### The biaxial strain in the (010) plane required for a target volume per atom in Zr3HfO8 (Pmm2)

The aim was to find the biaxial strain in the (010) plane for which the volume per atom of Zr3HfO8 (Pmm2) equals 11.316 Å³ within 0.010 Å³. All runs used r2SCAN in the unnamed code. Calculations are available only at the following settings: 0, +0.5, +1 and +1.5 %.

The first setting, +1 %, gives a value of 11.386 Å³. Because stretching a crystal usually gives it more volume, a value that is too high indicates on which side the target lies. The next run was therefore made at 0 % and yielded 11.249 Å³. The straight line through the last two points meets the target at roughly +0.49 %. We therefore ran +0.5 %, the nearest available setting, and obtained 11.317 Å³. The result is within the tolerance, so no further runs were required.